# Using thickness of a hydrogen-capped film with (111) faces to adjust the band gap of Si (diamond)

Our task is to find the thickness of a hydrogen-capped film with (111) faces that brings the band gap of Si (diamond) to 0.96 eV, within 0.03 eV. Each trial is a calculation with PBEsol, run in CP2K. Runs can only be made at 6.3, 9.4, 12.6 and 15.7 Å.

At 9.4 Å, the starting point, the value comes out as 1.22 eV. That is too high. One run does not show which way to go, so a second run follows at 6.3 Å. It gives 1.51 eV. That step took us away from the target. We turn around and try 15.7 Å, obtaining 0.95 eV. The result lies within the tolerance, so no further runs are needed.